# Search over thickness of a film with (111) faces for a chosen density of states near the Fermi level of TiH2 (fluorite)

Target: a density of states near the Fermi level of 0.680 states/eV per atom for TiH2 (fluorite), within 0.005 states/eV per atom. Calculations with PBE in VASP search over thickness of a film with (111) faces. Runs can be made at 7.7, 12.8, 17.9 and 23 Å and at no other settings.

Run one: 7.7 Å, with 0.758 states/eV per atom. The first run used the extreme setting and gave a value that is too high, so only settings on one side remain. The next is 12.8 Å, which gives 0.717 states/eV per atom. The step helped but fell short. A run further on, at 23 Å, yields 0.656 states/eV per atom. The target lies between the results at 12.8 Å and 23 Å, so 17.9 Å is next. It gives 0.677 states/eV per atom. That is close enough to 0.680 states/eV per atom, within tolerance, so no further run is made.